A crystal with a prescribed ionisation energy from among sheets that contain zirconium

Among 10 sheets that contain zirconium, I looked for one with an ionisation energy of 6.7 eV within 0.1 eV, calculating the ionisation energy with r2SCAN+rVV10 in VASP 6.6.1 for one candidate at a time. All calculations start from structures that I relaxed previously with PBEsol.

Table 1 lists the band gap of each candidate, taken from earlier calculations.

| candidate | band gap (eV) |
|---|---|
| ZrTi2S6 | 0.504 |
| ZrS3 | 1.428 |
| ZrSnS4 | 1.663 |
| ZrSe2 | 0.681 |
| ZrHfS6 | 1.411 |
| ZrHf2S6 | 1.466 |
| ZrHf2Ti2S10 | 0.867 |
| ZrSn2S6 | 1.315 |
| ZrPtS4 | 1.416 |
| ZrHfS4 | 1.429 |

For sheets that contain zirconium, previous results indicate that the ionisation energy is mostly higher when the band gap is larger. This guided my selection.

1. The first candidate was ZrPtS4, for which I obtained an ionisation energy of 6.3 eV.
2. That is too low. Moving to a larger band gap, I calculated ZrSnS4, whose band gap is 1.663 eV, and found 6.9 eV.
3. Drawing a straight line through the two most recent points, I expect the target at a band gap of roughly 1.581 eV. I therefore calculated ZrHf2S6, whose band gap of 1.466 eV is the closest left, and obtained 6.7 eV.

This crystal is therefore the one I was looking for.